We're searching for the strain along [001] under uniaxial stress that gives Ir2RuW (Pmm2) a Fermi velocity of 4.93 ×10⁵ m/s, plus or minus 0.01 ×10⁵ m/s, by running PBE in VASP 6.6.1 at several settings. The set of possible runs is limited to -1, 0, +1 and +2 %.

The first run, at 0 %, gives 4.85 ×10⁵ m/s. The result is too low. To find out which direction helps, we make a second run at +1 %, which comes out at 4.89 ×10⁵ m/s.

Using a straight line through the two latest runs, we'd expect the target at about +2.0 %. We run the nearest setting, +2 %, and get 4.93 ×10⁵ m/s. Since this is within the tolerance of the target value, there is no need for another run.